There are 17 crystals that contain cadmium to choose from. We want one with a band gap of 0.67 eV, give or take 0.06 eV. Each candidate is calculated in turn with r2SCAN+D3(BJ) in GPAW 26.7.0. The structures themselves were not relaxed here. That was done before, with r2SCAN.

We already know the mean atomic mass of all candidates. Here it is.

| candidate | structure | mean atomic mass (u) |
|---|---|---|
| KCdI3 | cubic perovskite | 106.4 |
| Ga2CdS4 | Ama2 | 54.3 |
| Zn2Cd4Te5Se | Pmm2 | 108.1 |
| Cd2HgTe2S | Imm2 | 118.8 |
| CsCdIBr2 | P4/mmm | 106.4 |
| HgCdSe2 | P4/mmm | 117.7 |
| ZnCdHgSe3 | P3m1 | 102.5 |
| Ga3InCd2S8 | C2 | 57.5 |
| CdAgHCO3 | P-6m2 | 40.2 |
| CdCu2SnTe4 | I-42m | 108.6 |
| CdHg4Te5 | Imm2 | 155.3 |
| MgCdSi2As4 | I-4 | 61.6 |
| CdHg4Se5 | Imm2 | 131.0 |
| Zn2CdHg3Te6 | Cm | 134.2 |
| CdSe | wurtzite | 95.7 |
| CdHgS2 | P4/mmm | 94.3 |
| In2CdSnAsP3 | Cm | 78.6 |

Earlier results give a useful hint, at least for crystals that contain cadmium. The mean atomic masses and band gaps mostly move in opposite directions. So a candidate with a higher mean atomic mass likely has a smaller band gap.

1. CdAgHCO3 comes first. It gives 2.25 eV.
2. That is too high. So the next crystal should have a higher mean atomic mass. We pick CdCu2SnTe4, with 108.6 u. It gives 0.16 eV.
3. A linear estimate points to a mean atomic mass near 91.9 u. The nearest remaining candidate is CdHgS2, with 94.3 u. Its result is 0.00 eV.
4. The result for CdHgS2 moved away from the target, against the rule of thumb. So the mean atomic mass is not all that counts. The search goes on. To bring the value up, we need a lower mean atomic mass. MgCdSi2As4 has 61.6 u and gives 1.58 eV.
5. Fitting a straight line to the last two results gives a mean atomic mass of about 80.4 u. So In2CdSnAsP3 is next, at 78.6 u. Its result is 0.66 eV.

That matches the target of 0.67 eV. The search ends here, after five runs.